This search goes through 11 single layers to find an in-plane Young's modulus of 78.7 N/m, within 4.0 N/m. We calculate the in-plane Young's modulus with PBE in VASP for one crystal at a time.

We know the mean nearest-neighbour distance of each candidate from earlier calculations, and the table shows these values.

| candidate | mean nearest-neighbour distance (Å) |
|---|---|
| WTeSe | 2.61 |
| MoSe2 | 2.54 |
| SnTe2 | 2.98 |
| TiGeSe2S2 | 2.47 |
| MoS2 | 2.41 |
| IrO2 | 2.03 |
| Sn2SeS | 2.68 |
| PtS2 | 2.40 |
| SiPbAs2 | 2.48 |
| GaAgSeS | 2.47 |
| MoTe2 | 2.75 |

Among single layers, a larger mean nearest-neighbour distance mostly goes with a lower in-plane Young's modulus, as earlier results show. The search uses this to choose its candidates.

1. We begin with GaAgSeS and obtain 21.5 N/m.
2. This is too low, so the next candidate has a smaller mean nearest-neighbour distance: IrO2, with 2.03 Å. It gives 130.7 N/m.
3. Since the value is too high, we choose PtS2, with a larger mean nearest-neighbour distance of 2.40 Å. The calculation gives 81.1 N/m.

This value meets the target of 78.7 N/m, so the search has found its crystal.